The following question is considered: which of 12 crystals that contain aluminium has a bulk modulus of 71 GPa, within 6 GPa? The bulk modulus is obtained with PBE in the unnamed plane-wave code, one candidate after another.

Earlier calculations provide the formation energy for every candidate. These values are collected in the following table.

```json
[
  {"candidate": "ScAlBi2O6 (R3)", "formation energy (eV/atom)": -2.06},
  {"candidate": "Al2Ga3InN6 (C2/m)", "formation energy (eV/atom)": -0.24},
  {"candidate": "Al3InO6 (R3)", "formation energy (eV/atom)": -2.56},
  {"candidate": "Al2Pt (I4/mcm)", "formation energy (eV/atom)": -0.69},
  {"candidate": "Al2Ga3AsP4 (R3m)", "formation energy (eV/atom)": -0.49},
  {"candidate": "Sc6Al2CN (Fm-3m)", "formation energy (eV/atom)": -0.87},
  {"candidate": "AlIn3Sb4 (Cm)", "formation energy (eV/atom)": -0.13},
  {"candidate": "La2AlGa3Ni2 (Cmmm)", "formation energy (eV/atom)": -0.63},
  {"candidate": "Al2TeC (R3m)", "formation energy (eV/atom)": 0.03},
  {"candidate": "AlGaTeO6 (P-42_1m)", "formation energy (eV/atom)": -1.76},
  {"candidate": "Al5NiPt2Ru2 (P4mm)", "formation energy (eV/atom)": -0.79},
  {"candidate": "Al4SbAsP2 (Amm2)", "formation energy (eV/atom)": -0.43}
]
```

In earlier results for crystals that contain aluminium, the bulk modulus mostly falls as the formation energy rises, a higher formation energy going with a lower bulk modulus. This trend guides the selection.

The search begins with Al2TeC, and its bulk modulus is found to be 60 GPa. The value is too low. The next candidate is therefore AlIn3Sb4, whose formation energy is lower, at −0.13 eV/atom, and for which 39 GPa is obtained. The calculation for AlIn3Sb4 leads away from the target, contrary to the rule of thumb. Other factors besides the formation energy must be involved, and the search is resumed. Since the value falls short of the target, a candidate with a lower formation energy is chosen, namely Al2Ga3AsP4 (−0.49 eV/atom). The calculation yields 76 GPa. The target of 71 GPa is met within the tolerance, and the search among the crystals ends here.